### Tuning the density of Ga3Sb2As (Cmc2_1) through the share of Sb replaced by P

We want the density of Ga3Sb2As (Cmc2_1) to equal 4.81 g/cm³, within 0.05 g/cm³. The setting we vary is the share of Sb replaced by P. Each run is a MACE-MPA-0+D3(BJ) calculation in MACE. Keep in mind that only a few settings are available. They are 0, 25, 50, 75 and 100 %.

The first run is at 50 %. It gives 5.09 g/cm³. The target is lower than this. With only one run, the direction is unknown. So we also calculate at 25 %, which yields 5.29 g/cm³. Let us use a straight line through the last two results. It suggests about 85 %. The closest setting we can run is 75 %. The result there is 4.82 g/cm³. This is within the tolerance. So the search stops here.